Which of 12 crystals that contain tungsten has a Debye temperature of 508.8 K, within 8.0 K? I calculate the Debye temperature with PET-MAD-S 1.6 in UPET, one candidate at a time. I already have the mean atomic mass for every candidate, as listed here.

| candidate | mean atomic mass (u) |
|---|---|
| WN (WC type) | 98.9 |
| HfTiWMoSi4 (Pmm2) | 77.3 |
| Hf2NbWO8 (P1) | 63.5 |
| TaWSi4 (C2/m) | 79.5 |
| AlGaW2B2 (C2/m) | 81.0 |
| WSiC2 (Pm) | 59.0 |
| W3MoSi8 (P2/m) | 72.7 |
| RhW (P4/mmm) | 143.4 |
| ZrWTe4 (Pc) | 130.9 |
| Hf2WMoN4 (P-6m2) | 86.6 |
| NbW2Mo2 (Fmmm) | 130.5 |
| WMoSiGe3 (Amm2) | 87.6 |

My choice was guided by earlier results for crystals that contain tungsten. In these, a higher mean atomic mass mostly comes with a lower Debye temperature.

1. The first candidate is TaWSi4, with a Debye temperature of 540.6 K.
2. The result is too high. I move to a higher mean atomic mass and try WMoSiGe3 (87.6 u), which gives 507.8 K.

This crystal meets the target of 508.8 K, which ends the search.